Searching crystals that contain iodine for a target band gap

Among 12 crystals that contain iodine, we look for a band gap of 2.33 eV within 0.10 eV, computing each candidate with rSCAN in Quantum ESPRESSO 7.5. We first relax all structures with r2SCAN and then run the calculations on them.

We start from the mean atomic mass, which is known for all candidates:

```
candidate	structure	mean atomic mass (u)
KBaI3	P4/mbm	111.43
KSrI3	P4/mbm	101.48
KIO3	P1	42.80
Na2PtI6	Fm-3m	111.38
Rb2PtI6	Fm-3m	125.27
KIO3	R3m	42.80
CsAuI3	I4/mmm	142.12
AgI	zinc blende	117.39
RbIO3	R3m	52.07
RbCdI3	P6_3mc	115.72
AuI	zinc blende	161.94
Rb12IBr10Cl	C2/m	82.79
```

Among crystals that contain iodine, a higher mean atomic mass has mostly gone together with a smaller band gap in earlier results, and the search makes use of this.

Candidate one is AgI, which yields 1.73 eV. Too low. Next comes KSrI3, with a lower mean atomic mass of 101.48 u. We obtain 4.02 eV. The last two results define a line that meets the target at a mean atomic mass of roughly 113.22 u. We choose KBaI3, with 111.43 u, and get 3.84 eV. This is too high, so we take a crystal with a higher mean atomic mass next: RbCdI3, whose mean atomic mass is 115.72 u. It gives 2.36 eV. The result lies within the tolerance. We take this crystal as the answer and end the search.